The task is to find, among 12 crystals of space group P-6m2 that contain sulfur, a crystal with a minimum direct gap of 1.03 eV, give or take 0.07 eV. We compute the candidates one by one with PBE in VASP.

Earlier calculations give the mean nearest-neighbour distance of each candidate. They are listed below.

```
candidate  mean nearest-neighbour distance (Å)
Y2ZrS2N2                                 2.461
BeIn2P2S                                 2.356
Y2Te2S                                   2.911
BaLa3Sb3S                                3.060
BaLa3P3S                                 2.951
BaLa3As3S                                2.984
LiScS2                                   2.521
Sr3Se2S                                  3.100
Sc2ZrS2N2                                2.366
La2HfS2N2                                2.497
Lu2Se2S                                  2.717
Ba3Se2S                                  3.290
```

We use a trend from earlier results for crystals of space group P-6m2 that contain sulfur: where the mean nearest-neighbour distance is larger, the minimum direct gap is mostly larger.

The search begins with Ba3Se2S. The result is 2.25 eV. This is too high, so we pick a crystal with a smaller mean nearest-neighbour distance: Lu2Se2S, at 2.717 Å. It gives 1.73 eV. The value is above the target. We move to a smaller mean nearest-neighbour distance and try Sc2ZrS2N2 (2.366 Å), which gives 0.76 eV. A line through the last two points suggests a mean nearest-neighbour distance of roughly 2.464 Å. Among those left, Y2ZrS2N2 is closest at 2.461 Å and gives 0.90 eV. Fitting a straight line to the last two results points to about 2.549 Å in mean nearest-neighbour distance. Among those left, LiScS2 is nearest with 2.521 Å. Its result is 1.07 eV. That matches 1.03 eV. The search ends after five runs.